**Crystals that contain niobium: search by maximum zone-centre phonon frequency without LO shift**

The task is to find, among 13 crystals that contain niobium, one with a maximum zone-centre phonon frequency without LO shift within 10 cm⁻¹ of 690 cm⁻¹. Each candidate requires a separate PET-OMat-S calculation in UPET.

Known mean nearest-neighbour distance of the candidates (earlier calculations):

```
candidate      structure  mean nearest-neighbour distance (Å)
Ti2NbAl12Mo       P4/mmm                                 2.71
NbWSi2              R-3m                                 2.53
Nb2NiSnO8           C2/m                                 1.90
TiNb4N5             C2/m                                 2.16
Nb3Co3Si2GeSn         Pm                                 2.40
TaNb4C5             C2/m                                 2.23
NbVN                P3m1                                 2.07
Hf4NbCrN6          P-3m1                                 2.20
TaNbVSi6              P2                                 2.54
Li2NbMn3O8          C2/m                                 1.95
Li4ScNbN4           P2/m                                 2.05
Mg4Sc2NbVSb4        C222                                 2.92
NbC             P6_3/mmc                                 2.15
```

Among crystals that contain niobium, a larger mean nearest-neighbour distance has in earlier results mostly gone with a lower maximum zone-centre phonon frequency without LO shift. The choice of candidates follows this rule.

The first candidate is TaNb4C5, with a maximum zone-centre phonon frequency without LO shift of 626 cm⁻¹. Too low. Next: NbVN, with a smaller mean nearest-neighbour distance (2.07 Å). Result: 555 cm⁻¹. The result for NbVN moved away from the target, contrary to the rule of thumb, so the mean nearest-neighbour distance does not determine the outcome alone. The search continues. Since the value lies below the target, Li2NbMn3O8 is chosen for its smaller mean nearest-neighbour distance of 1.95 Å. It yields 692 cm⁻¹. This crystal is the one sought, and the search ends after three runs.